**A crystal with a chosen volume per atom among crystals of space group P-3m1 that contain cobalt**

Task: among 11 crystals of space group P-3m1 that contain cobalt, find one with a volume per atom of 13.154 Å³, within 0.300 Å³. Method: r2SCAN. Program: the unnamed code. One candidate per run. The mean atomic mass is already known for each candidate:

```
candidate,mean atomic mass (u)
FeCoSi,48
CoCu2Pd3Sn6,101
Co2NiSi6,38
CoAuSn2,123
AlGa2Co2,57
AlCo2Si2,40
Co2PtSi6,53
Fe2Co3Ge,60
Co2PdSi6,44
CoCuSn2,90
Cs2CoNiCl6,60
```

The choice uses a trend seen before in crystals of space group P-3m1 that contain cobalt. Crystals of this kind with a higher mean atomic mass mostly have a larger volume per atom.

Start with Cs2CoNiCl6. The run gives 26.997 Å³.

Above the target. Next candidate: Co2NiSi6, with a lower mean atomic mass of 38 u. Result: 12.600 Å³.

A linear estimate places the target near a mean atomic mass of 39 u. The next candidate is AlCo2Si2 (40 u), the closest of those remaining, with a result of 12.034 Å³.

The result for AlCo2Si2 moved away from the target. This goes against the rule of thumb. So the mean atomic mass is not all that counts. The search goes on. To raise the value, the next candidate has a higher mean atomic mass. This is FeCoSi at 48 u, giving 10.679 Å³.

This step went away from the target, although the rule of thumb said otherwise. So the mean atomic mass does not explain everything. FeCoSi is set aside, and the search continues. To bring the value up, the next candidate needed a higher mean atomic mass, so I took AlGa2Co2 (57 u), which gave 13.311 Å³.

This crystal meets the target. The search is complete.